Question: which of 10 crystals of two elements has an effective hole mass of 0.82 mₑ, within 0.06 mₑ? The effective hole mass is calculated with PBE+D3(BJ) in SIESTA, one candidate at a time.

The table lists the minimum direct gap of each candidate, as known from earlier calculations.

```
candidate,minimum direct gap (eV)
SrF2 (fluorite),7.04
Se5S (C2),0.57
BP (zinc blende),3.44
CaH2 (Pnma),3.78
Na2Te3 (Cmce),0.64
Li3Bi (Fm-3m),1.25
Sb2Se3 (Pnma),0.87
MgS (wurtzite),3.52
MgSe (wurtzite),2.75
Na2Te (antifluorite),2.28
```

Among crystals of two elements, those whose minimum direct gap is larger have mostly shown a larger effective hole mass in earlier results. The search uses this as a guide.

The search starts with SrF2, which gives 2.12 mₑ. To come down, the next choice is BP, whose minimum direct gap of 3.44 eV is smaller. It gives 0.29 mₑ. From the last two results, a straight line points to a minimum direct gap near 4.48 eV. CaH2 is nearest among those left, with 3.78 eV, and gives 1.87 mₑ. This is too high. The next candidate should have a smaller minimum direct gap. MgS, at 3.52 eV, gives 0.67 mₑ. Search closed without a match. The results so far and the search rule place the wanted crystal at a minimum direct gap between 3.52 eV and 3.78 eV, but none of the untried candidates falls in that range. The closest result was that of MgS, at 0.67 mₑ.